Finding a crystal with a target mean nearest-neighbour distance among crystals of space group P6_3/mmc

Among 10 crystals of space group P6_3/mmc, which has a mean nearest-neighbour distance of 2.446 Å, within 0.020 Å? To find out, we calculated the mean nearest-neighbour distance of one candidate at a time with r2SCAN+rVV10 in VASP 6.6.1. Before the search, the mean atomic mass of each candidate was already available. It is listed below.

| candidate | mean atomic mass (u) |
|---|---|
| Ge | 72.63 |
| BP | 20.89 |
| TaSe2 | 112.96 |
| NaB | 16.90 |
| BSb | 66.28 |
| WSe2 | 113.93 |
| VS2 | 38.35 |
| TlI | 165.64 |
| HfSe2 | 112.14 |
| VSe2 | 69.63 |

In earlier results for crystals of space group P6_3/mmc, the mean atomic mass and the mean nearest-neighbour distance mostly rise together, so that a higher mean atomic mass goes with a larger mean nearest-neighbour distance. We use this to pick candidates.

The search begins with HfSe2. Its mean nearest-neighbour distance is 2.686 Å. This is too high, so the next candidate should have a lower mean atomic mass. We chose Ge, with a mean atomic mass of 72.63 u, which gives 2.445 Å. With this result, the crystal is identified after two runs.